Calculations with PBEsol in Quantum ESPRESSO tell us at which strain along [1-100] under uniaxial stress the volume per atom of InN (wurtzite) equals 15.36 Å³ within 0.01 Å³. The available runs use -0.75, 0, +0.75 and +1.5 %, and nothing lies in between.

A first run at 0 % returns 15.40 Å³.

At this point the value is too high. The next run uses -0.75 %, because stretching a crystal usually gives it more volume, and it gives 15.36 Å³. With this value inside the tolerance, no further run is needed.